Among 16 crystals of space group P3m1, the search is for a crystal with a minimum optical phonon frequency of 37.90 cm⁻¹, within 4.00 cm⁻¹, and the candidates are taken one by one and calculated with PET-MAD-S 1.6 using UPET.

The table below gives the bulk modulus of the candidates, taken from earlier calculations.

```json
[
  {"candidate": "ZrHf2C2N", "bulk modulus (GPa)": 227},
  {"candidate": "AlCuAgIr", "bulk modulus (GPa)": 147},
  {"candidate": "HfWSi", "bulk modulus (GPa)": 155},
  {"candidate": "Zn3TeSe2", "bulk modulus (GPa)": 55},
  {"candidate": "GaBP2", "bulk modulus (GPa)": 112},
  {"candidate": "In8Sb3As2P3", "bulk modulus (GPa)": 53},
  {"candidate": "Cd3Hg5S8", "bulk modulus (GPa)": 56},
  {"candidate": "Al3Cu4Ag3", "bulk modulus (GPa)": 107},
  {"candidate": "GeSnPb2C2", "bulk modulus (GPa)": 66},
  {"candidate": "AlIn5P6", "bulk modulus (GPa)": 67},
  {"candidate": "Nb5MoP3C3", "bulk modulus (GPa)": 229},
  {"candidate": "InCuSe2", "bulk modulus (GPa)": 55},
  {"candidate": "GeSn3C2", "bulk modulus (GPa)": 89},
  {"candidate": "PdPtPbSb", "bulk modulus (GPa)": 99},
  {"candidate": "Ga3In2BSb6", "bulk modulus (GPa)": 49},
  {"candidate": "Ge2Pb9C", "bulk modulus (GPa)": 36}
]
```

Previous results for crystals of space group P3m1 suggest a common trend: where the bulk modulus is higher, the minimum optical phonon frequency is mostly higher as well, and the search draws on this.

The search opens with InCuSe2, for which the minimum optical phonon frequency comes to 33.11 cm⁻¹. Because the value is below the target, GeSnPb2C2 is tried next, since its bulk modulus of 66 GPa is higher. It returns 32.17 cm⁻¹. Against the rule of thumb, GeSnPb2C2 takes the value further from the target, so the bulk modulus evidently does not decide the outcome on its own. The search goes on from here. With the value too low, the next choice is AlIn5P6, which has a higher bulk modulus of 67 GPa and gives 35.33 cm⁻¹. This is accordingly the crystal that the search set out to find.